To find which of 8 crystals that contain nickel reaches a formation energy of −0.218 eV/atom within 0.010 eV/atom, the candidates are calculated in turn with PBE in GPAW 26.7.0. The search is guided by the mean atomic mass, which is known for each candidate and listed here.

| candidate | mean atomic mass (u) |
|---|---|
| HfCo2NiSi4 (Pm) | 58.4 |
| YNi2Si2 (I4/mmm) | 52.5 |
| NiCu3Ru2 (P-3m1) | 75.2 |
| MnAlNi6 (P4/mmm) | 54.3 |
| Ni2PdPt (I4/mmm) | 104.7 |
| CoNiRuSi6 (P3m1) | 43.0 |
| NiPt2IrGe2 (P-4m2) | 131.1 |
| TaAl2Ni (I-4m2) | 73.4 |

Previous results for crystals that contain nickel point to a common trend, in which candidates with a higher mean atomic mass mostly have a higher formation energy. This trend is used to pick the next candidate.

For the first candidate, HfCo2NiSi4, the calculation gives −0.353 eV/atom. Since the value is too low, a candidate with a higher mean atomic mass is chosen next. This is TaAl2Ni, whose mean atomic mass is 73.4 u, and its result is −0.221 eV/atom. With this result inside the tolerance, the crystal is identified, and the workflow stops after two runs.